This entry searches 13 crystals that contain yttrium for a density of 8.07 g/cm³ within 0.20 g/cm³. Each candidate is calculated in turn with PBE in ABINIT.

Known values of mean atomic mass for all candidates:

<table>
<tr><th>candidate</th><th>structure</th><th>mean atomic mass (u)</th></tr>
<tr><td>YB2</td><td>P6/mmm</td><td>36.84</td></tr>
<tr><td>Y3CuAu2</td><td>P-3m1</td><td>120.70</td></tr>
<tr><td>Li2YScS4</td><td>C2/m</td><td>34.50</td></tr>
<tr><td>YTaO4</td><td>P-4m2</td><td>55.64</td></tr>
<tr><td>YGe2Pb2</td><td>P-3m1</td><td>129.71</td></tr>
<tr><td>YScO3</td><td>R3c</td><td>36.37</td></tr>
<tr><td>YTaO4</td><td>Cmmm</td><td>55.64</td></tr>
<tr><td>YVSi2O8</td><td>I-4m2</td><td>27.00</td></tr>
<tr><td>Y2MgAg2Sn</td><td>P3m1</td><td>89.43</td></tr>
<tr><td>YAg3</td><td>Fm-3m</td><td>103.13</td></tr>
<tr><td>YN</td><td>WC type</td><td>51.46</td></tr>
<tr><td>YNb</td><td>R-3m</td><td>90.91</td></tr>
<tr><td>YAu</td><td>CsCl type</td><td>142.94</td></tr>
</table>

Within crystals that contain yttrium, earlier data link a higher mean atomic mass with a higher density in most cases. This guides the choice, and the rule is not applied beyond crystals that contain yttrium. The first candidate is YVSi2O8, with a density of 4.11 g/cm³. The next candidate, YAg3, has a higher mean atomic mass of 103.13 u and gives 8.23 g/cm³. With this result the crystal meets the target of 8.07 g/cm³, after two runs in all.